A search over thickness of a film with (0001) faces for a given mean nearest-neighbour distance in Li (R-3m)

To see at which thickness of a film with (0001) faces Li (R-3m) attains a mean nearest-neighbour distance of 3.0631 Å, within 0.0060 Å, we run a sequence of calculations with MEAM in LAMMPS. It is worth stating the constraint explicitly: the only settings available for runs are 5, 7.4, 14.9 and 22.3 Å.

The first run, at 14.9 Å, gives 3.0470 Å.

The result lies below the target, and one run alone does not tell us the direction. At 5 Å we get 2.9369 Å.

Since the change went the wrong way, the next run goes to the other side, at 22.3 Å, and yields 3.0628 Å.

This result is within the tolerance, so the search is finished.

Set out in sequence, the runs just described are as follows.

| thickness (Å) | mean nearest-neighbour distance (Å) |
|---|---|
| 14.9 | 3.0470 |
| 5 | 2.9369 |
| 22.3 | 3.0628 |